The volume per atom of Sc3InN4 (Cmmm) as a function of biaxial strain in the (001) plane

The question is at which biaxial strain in the (001) plane the volume per atom of Sc3InN4 (Cmmm) reaches 11.71 Å³, within 0.04 Å³. Calculations with LDA in SIESTA 5.4.2 answer it. Calculations are available only at -2.4, -1.2, 0, +1.2 and +2.4 %, so the answer must be chosen from these settings.

The search begins at 0 % with a value of 11.30 Å³. The value so far is too low. Since stretching a crystal usually gives it more volume, the next run uses +1.2 %, which gives 11.51 Å³.

A straight line through the last two runs reaches the target near +2.3 %. The nearest available setting, +2.4 %, gives 11.72 Å³. This agrees with the target of 11.71 Å³ within the tolerance, so the search ends after three runs.

For reference, the runs described above are listed below in the order of execution.

```
strain (%),volume per atom (Å³)
0,11.30
1.2,11.51
2.4,11.72
```